This search goes through 11 crystals that contain cadmium one at a time, calculating the band gap with PBEsol in Elk, until one reaches 2.7 eV within 0.1 eV. Before the calculations, the structures were relaxed using PBE. Each candidate's mean atomic mass, already known, is given below.

\begin{tabular}{lr}
\hline
candidate & mean atomic mass (u) \\
\hline
Zn3CdSe2S2 (P3m1) & 66 \\
CdF2 (fluorite) & 50 \\
CdHgSeS (P3m1) & 106 \\
MgCdS2 (R3m) & 50 \\
CdSe (zinc blende) & 96 \\
CdO (rock salt) & 64 \\
CdTe (NiAs type) & 120 \\
ZnCdTe2 (R3m) & 108 \\
CsCdCl3 (cubic perovskite) & 70 \\
ZnCdSe2 (R3m) & 84 \\
CdSe (wurtzite) & 96 \\
\hline
\end{tabular}

Earlier results for crystals that contain cadmium suggest that the band gap is mostly smaller where the mean atomic mass is higher, and the search uses this as a guide.

First up is CdO: its band gap comes out at 0.0 eV.

Below the target, hence a lower mean atomic mass: CdF2, with 50 u, gives 2.7 eV.

That identifies the crystal sought, and no further candidates are needed.